# Mo2Te3S (Imm2): setting the density through the choice of biaxial strain in the (010) plane

To find the biaxial strain in the (010) plane at which Mo2Te3S (Imm2) has a density of 6.69 g/cm³ (within 0.01 g/cm³), I ran a series of optB88-vdW calculations in CP2K 2026.2. No settings other than -1, -0.5, 0, +0.5 and +1 % can be used for the runs.

At 0 %, the calculation gives 6.59 g/cm³. At this point the result is too low. It is known that stretching a crystal usually lowers its density, so the search moves to -0.5 %. This gives 6.64 g/cm³.

A straight line through the last two runs reaches the target at about -1.00 %. The nearest available setting is -1 %, which gave 6.69 g/cm³. The result is within the tolerance, which ends the search after three runs.